Using Quantum ESPRESSO with PBEsol, I determine at which biaxial strain in the (001) plane the lattice thermal conductivity at 300 K of SiO2 (rutile) is 88 W/(m K), to within 2 W/(m K). I can run the calculations only at the following settings: -0.8, 0, +0.8 and +1.6 %.

Run 1 is at 0 %. It gives 79 W/(m K). With the value below the target and only one run done, I probe at -0.8 %. The result is 89 W/(m K).

This is close enough to 88 W/(m K), so no further run is needed. Interpolated between the runs, the value of exactly 88 W/(m K) lies at about -0.720 %.